Using UPET 0.3.1 and PET-OMAD-S, the density of 10 crystals of the WC type is calculated candidate by candidate until one reaches 10.340 g/cm³ within 0.500 g/cm³.

For every candidate, the mean atomic mass is known in advance:

| candidate | mean atomic mass (u) |
|---|---|
| NbP | 61.9 |
| RuRe | 143.6 |
| MoB | 53.4 |
| IrRu | 146.6 |
| NbN | 53.5 |
| SiC | 20.0 |
| NbAs | 83.9 |
| AlSn | 72.8 |
| WSi | 106.0 |
| AlP | 29.0 |

Since earlier results for crystals of the WC type show that a higher mean atomic mass mostly comes with a higher density, the mean atomic mass serves as a guide. We begin with RuRe and obtain 17.128 g/cm³. To bring the result down, the search picks a crystal with a lower mean atomic mass: NbAs (83.9 u). It gives 8.142 g/cm³. A straight line through the last two results puts the target at a mean atomic mass of about 98.5 u. Of the remaining candidates, WSi (106.0 u) comes nearest and gives 12.084 g/cm³. Here the search ends without a result. By the rule that guided it and the outcome of the three runs, the wanted mean atomic mass lies between 83.9 u and 106.0 u. Since none of the untried candidates falls in that interval, there is nothing left to compute. The closest value obtained was 12.084 g/cm³, for WSi.